We determine the biaxial strain in the (11-20) plane for which the Fermi velocity of CoRh (R-3m) equals 3.412 ×10⁵ m/s within 0.005 ×10⁵ m/s, and we do so by running PBE calculations in GPAW. The calculations are possible at 0, +1.2, +2.4 and +3.6 % and at no other setting.

The search starts at 0 %, where the result is 3.473 ×10⁵ m/s. I start at one end of the range, and the result is too high. This leaves settings on one side only. With +1.2 %, the value becomes 3.427 ×10⁵ m/s. We keep the direction of the last step and go further, to +3.6 %, where we get 3.386 ×10⁵ m/s. A linear estimate from the last two points puts the target at about +2.1 %. The closest setting available is +2.4 %, and it yields 3.403 ×10⁵ m/s. The target of 3.412 ×10⁵ m/s lies between the results for +1.2 % and +2.4 %, two neighbouring settings, but neither result falls within the tolerance. The closest is +2.4 %, with 3.403 ×10⁵ m/s. A straight line between the two results reaches the target at about +2.0 %.